The question was which of 10 crystals that contain iron would give a net spin moment per atom of 1.3 μB, with a tolerance of 0.1 μB. Candidates were calculated one after the other with PBEsol in SIESTA. Before the search began, we collected the density of states near the Fermi level of each candidate from earlier calculations, as shown in the table.

```
candidate          DOS within 0.2 eV of the Fermi level (states/eV per atom)
Sr3Fe2O5 (Immm)                                                          0.5
Fe2Co3Pd3 (P4mm)                                                         0.8
FeCo2NiB2 (Cm)                                                           1.0
FeCo3 (R-3m)                                                             1.1
LaLuFe2O6 (R32)                                                          0.5
TaFePb2O6 (Pmm2)                                                         0.3
FeNi (WC type)                                                           0.9
Fe2CoNi (P4/mmm)                                                         1.2
MnFe6Pt (P4/mmm)                                                         1.0
Fe2CoNi4Pt (Pmm2)                                                        0.7
```

We used a trend seen in earlier results for crystals that contain iron: a higher density of states near the Fermi level mostly went with a larger net spin moment per atom.

The calculation for the first candidate, FeNi, gave 1.6 μB. Since the value was too high, the next candidate had a lower density of states near the Fermi level. This was Fe2Co3Pd3, with a density of states near the Fermi level of 0.8 states/eV per atom, and it gave 1.5 μB. That was too high, so a crystal with a lower density of states near the Fermi level came next: Fe2CoNi4Pt, whose density of states near the Fermi level was 0.7 states/eV per atom. It gave 1.3 μB. This crystal met the requirement, and no further candidates were checked.